At which pressure does the volume per atom of CsPbBr3 (cubic perovskite) come to 30.9 Å³, within 1.0 Å³? I used PBE calculations in the unnamed plane-wave code to find out. The answer has to come from runs at -2, -1, 0, 3, 7, 15, 30, 50 and 75 GPa, as I cannot run at any other setting.

A first calculation at 0 GPa gives 43.3 Å³. So far the value is too high. Since pressure lowers the volume per atom, I moved to 7 GPa, which gives 34.6 Å³. Not yet far enough, though in the right direction. At 30 GPa the result is 26.1 Å³. Taking the last two runs and joining them by a straight line gives about 17.0 GPa for the target. Running 15 GPa, the closest available, gives 30.3 Å³. With this result the search is finished, after four runs in total.